# Crystals that contain sulfur: screening for a given band gap

Which of these 13 crystals that contain sulfur has a band gap of 1.34 eV, within 0.09 eV? I calculated the band gap with HSE06 in PySCF, one candidate at a time. I used structures that had already been relaxed with PBE. This table gives the mean atomic mass of each candidate, known before the search.

| candidate | structure | mean atomic mass (u) |
|---|---|---|
| CsCu3S2 | P-3m1 | 64.61 |
| ZnHgS2 | P3m1 | 82.52 |
| SnPb2SeS2 | P3m1 | 112.70 |
| SnPb3SeS3 | Pm-3m | 114.43 |
| BaS2 | C2/c | 67.15 |
| SiGeTeS3 | P1 | 54.08 |
| Cd3HgSe3S | Pm | 100.85 |
| ZnCdSeS | P3m1 | 72.21 |
| Si2TeS3 | C2 | 46.66 |
| LaCuSO | P4/nmm | 62.63 |
| Al2CS | P3m1 | 24.51 |
| Cd3HgSe2S2 | Pm | 94.99 |
| SnPbTeS | C2/m | 121.39 |

Among crystals that contain sulfur, a higher mean atomic mass has mostly gone with a smaller band gap in earlier results, so I let that guide which candidate to try.

The search starts at BaS2, whose band gap is 2.53 eV. Too high. I moved to Cd3HgSe3S, whose mean atomic mass is higher at 100.85 u, and got 0.76 eV. Drawing a straight line through the last two results points to a mean atomic mass near 89.81 u. I ran Cd3HgSe2S2, with 94.99 u, and got 0.96 eV. The linear estimate from the last two points gives a mean atomic mass of about 83.86 u. Of the remaining crystals, ZnHgS2 comes closest at 82.52 u, with 1.06 eV. Below the target, so I went to a lower mean atomic mass. ZnCdSeS (72.21 u) gives 1.83 eV. After five runs, the search ends without a match. Going by the results so far and the rule I used to pick candidates, the crystal I am after should have a mean atomic mass between 72.21 u and 82.52 u, but none of the untried candidates falls in that range. The closest I got was ZnHgS2, at 1.06 eV.